The target is a lattice parameter c of 3.845 Å for Ta2O5 (Cmmm), with a tolerance of 0.001 Å. Runs with r2SCAN in VASP 6.6.1 are made at different values of the pressure until it is met. The accessible settings are limited to 0, 1.5, 3, 4.5 and 6 GPa.

At 3 GPa, the first calculation gives 3.852 Å.

The value so far is too high. It is known that pressure usually shortens the lattice parameters. The next run therefore uses 4.5 GPa, which gives 3.845 Å. This result is within the tolerance. No further run is needed.